### Search among crystals that contain antimony for a crystal with the wanted shear modulus

This search goes through 10 crystals that contain antimony one at a time, calculating the shear modulus with LDA in the unnamed plane-wave code, until one reaches 31.3 GPa within 0.8 GPa. From earlier work, the volume per atom of each candidate is as follows.

| candidate | structure | volume per atom (Å³) |
|---|---|---|
| In4Bi3Sb | P-43m | 35.9 |
| AlGa3SbAs3 | Pmm2 | 23.5 |
| Ga2In2SbP3 | Cmm2 | 24.0 |
| MnCo2Sb | Heusler | 12.5 |
| In4SbP3 | P-43m | 26.8 |
| In4SbN3 | P-43m | 18.8 |
| AlGa3SbP3 | Pmm2 | 21.6 |
| In4SbAs3 | P-43m | 28.9 |
| Ga3InSbP3 | R3m | 22.7 |
| NiCuPdSb | Pmmm | 13.7 |

As a guide: in earlier results for crystals that contain antimony, a larger volume per atom usually came with a lower shear modulus. First up is AlGa3SbP3, which gives 45.7 GPa. Above target, hence a candidate with a larger volume per atom: In4SbAs3, with 28.9 Å³, giving 25.2 GPa. The last two results, joined by a straight line, point to a volume per atom of about 26.7 Å³. Running In4SbP3 (26.8 Å³), the nearest remaining, gives 29.2 GPa. A straight line through the last two results puts the target at a volume per atom of about 25.7 Å³. Of those left, Ga2In2SbP3 (24.0 Å³) is nearest, and it gives 35.7 GPa. No match found over four runs. The search rule, taken with the results to date, points to a volume per atom between 24.0 Å³ and 26.8 Å³ for the crystal we are after. None of the candidates not yet tried lies in that interval. The closest was In4SbP3, at 29.2 GPa.